Goal: find the biaxial strain in the (010) plane that gives GaAl3N4 (Pm) a strain normal to the plane of −0.600 %, to within 0.100 %. Each run is an r2SCAN calculation in the unnamed code. The search is limited to -2, -1, +1 and +2 %. Runs at other settings are not possible.

Starting at −1 % yields 0.636 %. Because a crystal that is stretched in a plane usually gets thinner across it, a result that is too high calls for a move toward +1 %. That run gives −0.564 %. This lies within the tolerance of the target. The search took two runs.